Calculations with PBE, performed in VASP, are used to determine the pressure at which CoRh2O4 (spinel) attains a mean nearest-neighbour distance of 1.9848 Å, within 0.0020 Å. No settings other than 0, 2, 4 and 6 GPa are accessible to calculation.

The first run, at 4 GPa, gives 1.9899 Å. At this stage the result was too high. It is known that pressure usually brings the atoms closer together. Accordingly, the search moved to 6 GPa, where the calculated value was 1.9814 Å. For 6 GPa the result was 1.9814 Å, the closest obtained to the target of 1.9848 Å. It nevertheless lies outside the tolerance, as does the result for the other neighbouring setting, and no setting between 4 GPa and 6 GPa is available. Linear interpolation between them gives about 5.2 GPa.